**Matching a wanted elastic constant C33 within crystals that contain titanium**

This search goes through 12 crystals that contain titanium looking for an elastic constant C33 of 437 GPa, within 10 GPa. We run PET-OMAD-S in UPET on one candidate at a time. For each candidate, the formation energy is known from calculations done before. The values are:

\begin{tabular}{lrr}
\hline
candidate & structure & formation energy (eV/atom) \\
\hline
TiZnCdSe4 & I-4 & -0.679 \\
TiPbN2 & P4/nmm & -0.738 \\
TiMoC & P3m1 & -0.555 \\
TiAl2W5 & P-4m2 & -0.098 \\
Ti2VC3 & P-3m1 & -0.822 \\
Ti2P4Te & P-6m2 & 0.044 \\
TiTa2Al & P4/mmm & -0.055 \\
Hf2TiC3 & I4/mmm & -0.936 \\
TiVCN & P4/mmm & -1.127 \\
TiMoN2 & R3m & -0.912 \\
HfTi3CN3 & R3m & -1.714 \\
HfTiTaN3 & P-3m1 & -1.664 \\
\hline
\end{tabular}

Previous calculations on crystals that contain titanium show a pattern: where the formation energy is higher, the elastic constant C33 is mostly lower. This steers our choice.

The search opens with Hf2TiC3. Its elastic constant C33 is 518 GPa.

The result is above the target, so the next pick has a higher formation energy. That is TiPbN2, with −0.738 eV/atom, and it gives 218 GPa.

A linear estimate from the last two results points to a formation energy near −0.883 eV/atom. The nearest remaining candidate is TiMoN2 (−0.912 eV/atom), which gives 495 GPa.

A straight line through the last two results puts the target at a formation energy of about −0.876 eV/atom. Of the candidates left, Ti2VC3 comes closest, with −0.822 eV/atom, and it gives 433 GPa.

With that, we have found the crystal we wanted, and no further candidates need checking.